Goal: find the biaxial strain in the (0001) plane at which the volume per atom of GeSb2Te3Se (R3m) reaches 30.88 Å³, within 0.02 Å³. We run rVV10 calculations in the unnamed code. We can run the calculations only at -1.5, -1, -0.5 and 0 %.

We begin with 0 %, which yields 31.30 Å³. We know that stretching a crystal usually gives it more volume. With the value too high, the next setting is -1 %, and it returns 31.02 Å³. The linear estimate from the last two runs points to -1.50 %. We run at -1.5 %, the closest setting we have, and get 30.89 Å³. That is within the tolerance. The search takes three runs in total.